# Adjusting the biaxial strain in the (111) plane until Ba2ZrPbO6 (Fm-3m) has the wanted volume per atom

You want to know what biaxial strain in the (111) plane brings the volume per atom of Ba2ZrPbO6 (Fm-3m) to 15.754 Å³, give or take 0.030 Å³. I find out with PET-OMat-S in UPET 0.3.1. Keep in mind that the setup allows -1.5, -0.75, 0, +0.75 and +1.5 % and nothing else.

At -1.5 %, the first run comes out at 15.452 Å³. So far the value comes out too low. I choose 0 % next because stretching a crystal usually gives it more volume, and it gives 15.747 Å³. At 0 % I get 15.747 Å³, which is within range of 15.754 Å³. That takes two runs.